# A target density of states near the Fermi level among crystals of space group P3m1 that contain sulfur

The target is a density of states near the Fermi level of 0.50 states/eV per atom, within 0.01 states/eV per atom. The candidates are 12 crystals of space group P3m1 that contain sulfur. Each is calculated in turn with PBE in GPAW 26.7.0. A separate relaxation with rev-vdW-DF2 gave the crystal structures. The mean atomic mass is known for all candidates. The table gives it.

```
candidate,mean atomic mass (u)
WPbSe2S2,102
ZrWSe2S2,83
ZrWSeS3,75
TiWSeS3,68
Ti3Se5S,63
TaMoSe3S,91
PtMoSnS6,67
HfMoTe3S,115
PtWTe2S2,116
TiWSe2S2,76
PtWSnS6,77
Mo2SeS3,61
```

The choice rests on earlier results for crystals of space group P3m1 that contain sulfur. There, a higher mean atomic mass mostly comes with a higher density of states near the Fermi level.

First candidate: ZrWSeS3, with a density of states near the Fermi level of 0.29 states/eV per atom.

The result lies below the target. So we move to a higher mean atomic mass. HfMoTe3S, with 115 u, gives 0.33 states/eV per atom.

Too low. The next candidate needs a higher mean atomic mass. We take PtWTe2S2, at 116 u. The result is 0.51 states/eV per atom.

This crystal is the one we were looking for. The search ends.